The aim here is to find the pressure at which CF4 (C2/c) has a density of 3.15 g/cm³, to within 0.04 g/cm³, using r2SCAN+D3(BJ)-ATM in the unnamed code. We can run calculations at 0, 2, 4 and 8 GPa, and at no other settings.

The search begins at 0 GPa, with a result of 2.30 g/cm³.

It is well established that pressure raises the density. With the current value too low, the sensible next choice is 2 GPa, and it yields 2.68 g/cm³.

A straight line through the last two runs reaches the target at about 4.5 GPa. The nearest available setting is 4 GPa, which gives 2.89 g/cm³.

From a linear estimate based on the last two runs, the target lies at about 6.5 GPa. Running at 8 GPa, the nearest available setting, yields 3.17 g/cm³.

The result falls within the tolerance, which completes the search in four runs.